Using GPAW with PBEsol, I searched for the share of In replaced by Al at which the band gap of InN (zinc blende) comes to 2.550 eV, within 0.200 eV. Calculations were possible at 0, 25, 50, 75 and 100 %, and at no other settings.

The first calculation, at 25 %, gives 0.489 eV. The value is below the target, but one run says nothing about the slope. A second run at 75 % gives 2.457 eV. That meets the target of 2.550 eV within the tolerance. The search is finished.